Target: a volume per atom of 17.6 Å³ for ReSeS (P6_3mc), within 0.1 Å³. Variable: pressure. Method: PBE+D3(BJ) in VASP. For this search, runs are limited to 0, 1, 2 and 3 GPa.

The first run, at 0 GPa, gives 17.9 Å³. 1 GPa is chosen next because the value so far is too high and pressure lowers the volume per atom. It gives 17.6 Å³. The result matches 17.6 Å³ within the tolerance. The search ends here.